The task is to find, among 11 crystals of space group I-4m2, a crystal with an effective hole mass of 1.7 mₑ, within 0.1 mₑ. Candidates are calculated one after another with WC in GPAW 26.7.0. The geometries entering these calculations come from an earlier relaxation with PBEsol.

Earlier calculations give the minimum direct gap for each candidate, as shown below.

\begin{tabular}{lr}
\hline
candidate & minimum direct gap (eV) \\
\hline
BeCd2Te2Se & 0.92 \\
Ga2InAs2P & 0.36 \\
TaAlO4 & 2.49 \\
ScTaO4 & 2.97 \\
LuTaO4 & 2.90 \\
YTaO4 & 3.03 \\
GaIn2P3 & 0.78 \\
ZnCd2Te2Se & 0.57 \\
Cu2AgI3 & 1.02 \\
Al2GaP2N & 0.39 \\
Al2GaAsP2 & 1.62 \\
\hline
\end{tabular}

For crystals of space group I-4m2, earlier results indicate that a larger minimum direct gap mostly goes with a larger effective hole mass, and the choice of candidates is guided by this. The first candidate is ZnCd2Te2Se, and its effective hole mass comes out as 0.1 mₑ. Since the value lies below the target, Al2GaAsP2 follows, with its larger minimum direct gap of 1.62 eV. It yields 0.3 mₑ. Too low. We move to a larger minimum direct gap and take ScTaO4, whose minimum direct gap is 2.97 eV. The result is 1.8 mₑ. Since this is within the tolerance, this crystal is the one that was looked for.